Determination of the biaxial strain in the (0001) plane that yields a target volume per atom in Zr2CN (R-3m)

Using VASP at the r2SCAN level, we search for the biaxial strain in the (0001) plane at which the volume per atom of Zr2CN (R-3m) equals 12.780 Å³ within 0.030 Å³. The set of settings at which runs were possible comprises 0, +1, +2 and +3 % and no others.

We begin at +2 %, which gives 12.947 Å³. The value obtained so far is too high. Since stretching a crystal usually gives it more volume, the next run used 0 %, which gave 12.590 Å³. The straight line through the preceding two runs meets the target at roughly +1.1 %. At the nearest available setting, +1 %, the result is 12.768 Å³. The value thus meets the target of 12.780 Å³ within the stated tolerance, and the search ends here after three runs.